In this exercise, the defect formation energy of 8 carbon interstitials is calculated one candidate at a time, using SevenNet-0 in SevenNet 0.13.0, until one comes within 0.10 eV of 0.40 eV. Earlier calculations give the maximum shift of a host atom of each candidate, as listed in the table below.

| candidate | crystal structure | defect | max. shift of a host atom (Å) |
|---|---|---|---|
| BaBiO3 | C2/m | C interstitial, cell of 31 atoms | 1.150 |
| TaC | rock salt | C interstitial, cell of 33 atoms | 0.300 |
| Nb2CN | Imm2 | C interstitial, cell of 33 atoms | 0.178 |
| Hf3N2 | R-3m | C interstitial, cell of 36 atoms | 0.060 |
| HfTa2Nb3N6 | Amm2 | C interstitial, cell of 25 atoms | 1.202 |
| Ti4C3N | Pm-3m | C interstitial, cell of 33 atoms | 0.368 |
| RuB2 | Pmmn | C interstitial, cell of 25 atoms | 0.256 |
| Co2NiPt | P4/mmm | C interstitial, cell of 33 atoms | 0.067 |

For carbon interstitials, previous calculations suggest that the maximum shift of a host atom and the defect formation energy tend to rise together. We choose the next candidate on that basis.

For the C interstitial in RuB2, the first candidate, the calculated defect formation energy is 3.36 eV.

To bring the value down, we pick a crystal with a smaller maximum shift of a host atom: the C interstitial in Hf3N2, at 0.060 Å. This gives −1.71 eV.

The last two results, joined by a straight line, point to a maximum shift of a host atom near 0.142 Å. We therefore try the C interstitial in Nb2CN (0.178 Å), the nearest remaining candidate, and obtain 1.73 eV.

A straight line through the last two results puts the target at a maximum shift of a host atom of about 0.132 Å. Of the remaining candidates, the C interstitial in Co2NiPt comes nearest (0.067 Å), and it gives 0.58 eV.

Over four runs, no crystal matched. Taking the results and the search rule together, the maximum shift of a host atom of the crystal sought ought to lie between 0.060 Å and 0.067 Å. No candidate left untried has a value in that range, so the search ends here. The best result was 0.58 eV, for the C interstitial in Co2NiPt.